The aim is to find which of 10 crystals that contain sulfur has a band gap of 4.425 eV, to within 0.100 eV. The band gap is calculated for one candidate at a time with HSE06@PBE in GPAW 26.7.0. The geometries come from an earlier relaxation with PBE.

Known values of mean atomic mass for the candidates are as follows.

```
candidate             mean atomic mass (u)
Mg4Te2SeS (P4/mmm)                   57.93
K2ZrZnS4 (F-43m)                     45.38
Mg2Zn3SnSe3S3 (P31m)                 58.05
MgS (P3m1)                           28.18
BeSO4 (I-4)                          17.51
In2TlSbS4 (I-42m)                    85.50
Zn2Cd3Te2Se2S (Cm)                   91.32
RbK5S6 (Amm2)                        39.44
KHf2AlS5O (Amm2)                     59.94
ZnCd4Te2Se2S (Cm)                    96.02
```

The choice is guided by earlier results for crystals that contain sulfur: in these, the band gap is mostly smaller where the mean atomic mass is higher.

RbK5S6 is tried first and gives 2.534 eV. The result falls short of the target, so a crystal with a lower mean atomic mass is needed. BeSO4, with 17.51 u, gives 8.907 eV. A straight line through the last two results puts the target at a mean atomic mass of about 32.93 u. Of the candidates left, MgS comes nearest (28.18 u), and it gives 4.355 eV. With this result the crystal sought has been found, and the search ends.